## Selecting one of the crystals of space group R3 by its band gap

Among 12 crystals of space group R3, we look for one with a band gap of 2.736 eV within 0.100 eV. The band gap is calculated for one candidate at a time with PBEsol in VASP 6.6.1. The mean nearest-neighbour distance of each candidate is known from earlier calculations. The values are listed below.

```json
[
  {"candidate": "GaCuSi2O6", "mean nearest-neighbour distance (Å)": 1.8123},
  {"candidate": "Al4CoPt3", "mean nearest-neighbour distance (Å)": 2.4876},
  {"candidate": "LaFeSb2O6", "mean nearest-neighbour distance (Å)": 2.0543},
  {"candidate": "Co4Se7S", "mean nearest-neighbour distance (Å)": 2.3317},
  {"candidate": "MnNiBi2O6", "mean nearest-neighbour distance (Å)": 2.0143},
  {"candidate": "Ru3MoGe4", "mean nearest-neighbour distance (Å)": 2.4508},
  {"candidate": "Si3Sn3N8", "mean nearest-neighbour distance (Å)": 1.8061},
  {"candidate": "V3Al3As8", "mean nearest-neighbour distance (Å)": 2.4455},
  {"candidate": "ScInO3", "mean nearest-neighbour distance (Å)": 2.0847},
  {"candidate": "YAl2InO6", "mean nearest-neighbour distance (Å)": 1.9813},
  {"candidate": "PdPt3Te3Se5", "mean nearest-neighbour distance (Å)": 2.5809},
  {"candidate": "Al2S3", "mean nearest-neighbour distance (Å)": 2.2153}
]
```

For crystals of space group R3, earlier results link the mean nearest-neighbour distance to the band gap. Those with a larger mean nearest-neighbour distance mostly have a smaller band gap. The search makes use of this trend.

The search starts with Al4CoPt3, which gives 0.000 eV. This result is too low, so the next candidate should have a smaller mean nearest-neighbour distance. It is YAl2InO6, with a mean nearest-neighbour distance of 1.9813 Å, and gives 3.369 eV. A linear estimate from the last two results places the target near a mean nearest-neighbour distance of 2.0764 Å. The closest remaining candidate is ScInO3, at 2.0847 Å, which gives 2.998 eV. Drawing a straight line through the last two results gives a mean nearest-neighbour distance near 2.1577 Å. Al2S3, with a mean nearest-neighbour distance of 2.2153 Å, is the nearest candidate left and yields 1.887 eV. The search ended without a match after four runs. Based on the results so far and the search rule, the sought crystal should have a mean nearest-neighbour distance between 2.0847 Å and 2.2153 Å. None of the untried candidates falls in this range. The closest result was that of ScInO3, with 2.998 eV.